Calculations with r2SCAN in the unnamed plane-wave code are used to find which of 13 films that contain lanthanum has a minimum direct gap of 2.7 eV. Candidates are taken one by one, and a deviation of up to 0.2 eV is accepted. Earlier calculations give the mean nearest-neighbour distance for each candidate, as listed below.

\begin{tabular}{lrrr}
\hline
candidate & crystal structure & film & mean nearest-neighbour distance (Å) \\
\hline
La2SbTe3(100) & P4/nmm & 8.8 Å & 3.120 \\
LaClO(100) & P4/nmm & 8.3 Å & 2.548 \\
La2MgHfO6(11-20) & R-3 & 11.4 Å & 2.093 \\
LaTaSiGeO8(100) & I-4m2 & 10.4 Å & 1.774 \\
LaY3O6(11-20) & P3m1 & 7.4 Å & 2.198 \\
LaNbO4(110) & C2/c & 14.6 Å & 1.960 \\
LaAs2(001) & P2\_1/c & 20.3 Å & 2.668 \\
La5As4P(010) & Immm & 9.1 Å & 3.028 \\
LaAgSO(100) & P4/nmm & 16.4 Å & 2.467 \\
La2SeNF(010) & C2/m & 8.1 Å & 2.408 \\
LaYO3(10-10) & R32 & 5.2 Å & 2.199 \\
LaAs(001) & rock salt & 9.2 Å & 3.042 \\
LiLaTiO4(100) & P4/nmm & 9.4 Å & 2.017 \\
\hline
\end{tabular}

Previous results for films that contain lanthanum suggest a link: a larger mean nearest-neighbour distance mostly comes with a smaller minimum direct gap. The choice of candidates follows this.

1. The first candidate is LaAs2(001). Its minimum direct gap comes out as 0.6 eV.
2. The result is below the target. A crystal with a smaller mean nearest-neighbour distance is next, La2MgHfO6(11-20) at 2.093 Å, and it gives 4.4 eV.
3. By a linear estimate from the last two results, the target lies near a mean nearest-neighbour distance of 2.350 Å. The closest candidate left is La2SeNF(010) (2.408 Å). It gives 2.2 eV.
4. Since the value is too low, LaYO3(10-10) is chosen next for its smaller mean nearest-neighbour distance, 2.199 Å. It gives 2.7 eV.

The result meets the target value 2.7 eV. This crystal is the one sought, found after four runs.